### Choice of biaxial strain in the (001) plane to reach a specified in-plane stress for AlIn3N4 (Cm)

Using SIESTA with RPBE, a series of runs is made to locate the biaxial strain in the (001) plane at which the in-plane stress of AlIn3N4 (Cm) matches -3.08 GPa to within 0.30 GPa. The set of permitted settings is limited to -1.5, -0.75, +0.75 and +1.5 %, and any run must use one of these.

At +0.75 %, the starting point, the result is 1.50 GPa. The value so far is too high. Since more stretching needs more tensile stress, the next setting lies on the side this indicates, and -0.75 % gives -1.54 GPa. Fitting a straight line to the last two results puts the target at roughly -1.51 %. The closest setting that can be used is -1.5 %, and it gives -3.17 GPa. This falls within tolerance, so the search is complete after three runs.